# Search among crystals that contain hafnium for a set minimum direct gap

The search covers 9 crystals that contain hafnium, and ends when a candidate with a minimum direct gap of 1.347 eV, within 0.040 eV, is found. Each GFN1-xTB calculation is done in tblite.

Previously calculated values of the mean nearest-neighbour distance are as follows for each candidate.

| candidate | mean nearest-neighbour distance (Å) |
|---|---|
| HfSi7C8 (P3m1) | 1.949 |
| Zr3HfSe8 (P-43m) | 2.679 |
| HfSi2N4 (R3m) | 1.896 |
| HfTi3Se8 (Cm) | 2.446 |
| ZrHfSi4N8 (Pm) | 1.788 |
| Zr3HfS8 (P-42m) | 2.525 |
| HfSi4CN8 (Pm) | 1.685 |
| Zr3HfS8 (P-4m2) | 2.535 |
| Zr2HfTiS8 (C222) | 2.459 |

Among crystals that contain hafnium, a larger mean nearest-neighbour distance has mostly gone with a smaller minimum direct gap in earlier results. The search uses this to pick the next candidate.

Starting with Zr3HfS8 (P-42m), the result is 0.714 eV.

As the result is too low, the search moves to a smaller mean nearest-neighbour distance, choosing HfSi7C8 (1.949 Å). This gives 1.371 eV.

With this result the crystal sought has been found, and the search ends.